Density of states near the Fermi level of InCoNi (P3m1) as a function of biaxial strain in the (0001) plane

For InCoNi (P3m1), the biaxial strain in the (0001) plane is sought that gives a density of states near the Fermi level of 1.04 states/eV per atom, with a tolerance of 0.01 states/eV per atom. All runs use PBEsol in VASP 6.6.1. Calculations can be carried out at the following settings only: 0, +1, +2 and +3 %.

The first run is made at 0 % and gives 1.02 states/eV per atom. Since the result at the extreme setting was already too low, the search continues on the one remaining side with +2 %, which gives 1.07 states/eV per atom. Estimate (straight line through the last two runs): about +0.8 %. Next run at +1 %, nearest available. Result: 1.04 states/eV per atom. The result agrees with the target of 1.04 states/eV per atom to within the tolerance, so the search is complete after three runs.